Finding the biaxial strain in the (0001) plane that gives WMoN2 (P-6m2) the wanted volume per atom

Using UPET 0.3.1 with PET-OMat-S, I searched for the biaxial strain in the (0001) plane at which the volume per atom of WMoN2 (P-6m2) comes to 10.303 Å³, within 0.030 Å³. The settings we could run are -2.4, -1.2, 0, +1.2 and +2.4 %. Nothing in between was computed.

At 0 % the result is 10.128 Å³. Stretching a crystal usually gives it more volume. Given that the value is too low, +1.2 % is the sensible next setting, and it gives 10.313 Å³. This one is inside the tolerance, and the search ends with two runs.